# Picking one of the crystals of three elements by its volume per atom

The question was which of 12 crystals of three elements had a volume per atom of 17.612 Å³, within 0.300 Å³. I calculated the volume per atom for one candidate at a time with LDA in GPAW. For every candidate the mean atomic mass was already available, as listed below.

```json
[
  {"candidate": "LuPd2Sb", "structure": "Heusler", "mean atomic mass (u)": 127.4},
  {"candidate": "MgBeO2", "structure": "P3m1", "mean atomic mass (u)": 16.3},
  {"candidate": "IrSbSe", "structure": "P2_13", "mean atomic mass (u)": 131.0},
  {"candidate": "In2Si2O7", "structure": "C2/m", "mean atomic mass (u)": 36.2},
  {"candidate": "ZnNiSb", "structure": "half-Heusler", "mean atomic mass (u)": 81.9},
  {"candidate": "ZrHfC", "structure": "R3m", "mean atomic mass (u)": 93.9},
  {"candidate": "LuNbO4", "structure": "I4_1/amd", "mean atomic mass (u)": 55.3},
  {"candidate": "HfGeO3", "structure": "cubic perovskite", "mean atomic mass (u)": 59.8},
  {"candidate": "TaV2N3", "structure": "R32", "mean atomic mass (u)": 54.1},
  {"candidate": "TiPtGe", "structure": "half-Heusler", "mean atomic mass (u)": 105.2},
  {"candidate": "TaCo6W", "structure": "Fm-3m", "mean atomic mass (u)": 89.8},
  {"candidate": "YGaN2", "structure": "P3m1", "mean atomic mass (u)": 46.7}
]
```

Earlier results for crystals of three elements showed that those with a higher mean atomic mass mostly had a larger volume per atom, so I used that to guide the choice. The first candidate was HfGeO3, and its volume per atom came out as 13.109 Å³. Too low, so I moved to a higher mean atomic mass and tried TiPtGe, whose mean atomic mass is 105.2 u. The result was 16.875 Å³. A linear estimate from the previous two results put the target at a mean atomic mass near 114.1 u. Next was LuPd2Sb, whose mean atomic mass of 127.4 u was the closest left, and it came out at 17.808 Å³. That was within the tolerance of the target, so this crystal was the one I was looking for.